Which of these 13 crystals of two elements has a mean nearest-neighbour distance of 2.15 Å, within 0.02 Å? We calculate the mean nearest-neighbour distance one candidate at a time, using PBEsol in GPAW 26.7.0.

The search starts from the known mean atomic mass of each crystal, listed here.

```
candidate           mean atomic mass (u)
Cr3Ge (Pm-3n)                         57
AuPd3 (Cu3Au type)                   129
Si7Sn (C2/m)                          39
In4Au (I4_1/a)                       131
Cu2Ir (I4/mmm)                       106
Zn6Mo (Fm-3m)                         70
TaP (wurtzite)                       106
FeGe (zinc blende)                    64
Hf3Pt (P6_3/mmc)                     183
BP (rock salt)                        21
Ni2Pd (Immm)                          75
MnCo3 (R-3m)                          58
CaIn2 (P6_3/mmc)                      90
```

Earlier results on crystals of two elements are used here. In that group, the mean nearest-neighbour distance is mostly larger where the mean atomic mass is higher. First candidate: Hf3Pt. Its mean nearest-neighbour distance is 2.90 Å. Too high. Next is a crystal with a lower mean atomic mass: MnCo3, at 58 u. It gives 2.42 Å. Above target. Next candidate: BP, whose mean atomic mass is lower at 21 u. Result: 2.15 Å. This is the crystal in question, and the search is done.